## Which of the crystals of space group Cmcm has the wanted formation energy

Which of 12 crystals of space group Cmcm has a formation energy of -1.3302 eV/atom, within 0.0400 eV/atom? We calculate the formation energy one candidate at a time with PBEsol in CP2K. The mean atomic mass of each candidate is already known:

```
candidate  mean atomic mass (u)
TiSi2                     34.68
Rb2FeO4                   41.54
Na2FeO4                   23.69
Zn2PdPt                  108.06
Li2FeO4                   19.10
PbSbClO2                  79.28
K2FeO4                    28.29
Ca2AuN                    72.78
NaHg                     111.79
TlPbI3                   158.46
WMoO6                     46.97
InPbI3                   140.54
```

We use a trend from earlier results for crystals of space group Cmcm: where the mean atomic mass is higher, the formation energy is mostly higher.

The search begins with Zn2PdPt. The result is -0.5721 eV/atom.

This is too high, so we pick a crystal with a lower mean atomic mass: Rb2FeO4, at 41.54 u. It gives -1.4653 eV/atom.

Fitting a straight line to the last two results points to about 51.60 u in mean atomic mass. Among those left, WMoO6 is nearest with 46.97 u. Its result is -2.1313 eV/atom.

For WMoO6, the value moved away from the target. The mean atomic mass does not explain everything, so we keep searching. Since the result is too low, the next candidate has a higher mean atomic mass: PbSbClO2, at 79.28 u, giving -1.3055 eV/atom.

That is the crystal we were after. The search ends.